Goal: pick, from 9 crystals that contain gallium, a crystal with a shear modulus of 30 GPa within 1 GPa. The shear modulus comes from WC runs in SIESTA, one candidate at a time.

Earlier calculations supply the formation energy for every candidate. The table collects these values.

```
candidate	formation energy (eV/atom)
GaCuSe2 (I-42d)	-0.41
Sc2GaN3 (I4/mmm)	-1.66
Ga3InSb4 (P-43m)	-0.10
Ga3CuP2Te2 (P-4m2)	-0.24
Al3Ga (Cmmm)	0.01
GaAs (zinc blende)	-0.33
GaIn3Sb4 (P-43m)	-0.08
Ga3CuP2Se2 (P-4m2)	-0.39
GaAlSb2 (P3m1)	-0.12
```

Within crystals that contain gallium, a higher formation energy mostly means a lower shear modulus, as earlier results show. This trend steers the selection. Starting with Al3Ga, we obtain 22 GPa. Below target. Next comes Ga3InSb4, with a lower formation energy (-0.10 eV/atom), and the result is 26 GPa. From the last two results, a linear estimate gives a formation energy of about -0.21 eV/atom. The closest candidate left is Ga3CuP2Te2 (-0.24 eV/atom), which gives 31 GPa. Ga3CuP2Te2 returns 31 GPa and meets the target, which closes the search after three runs.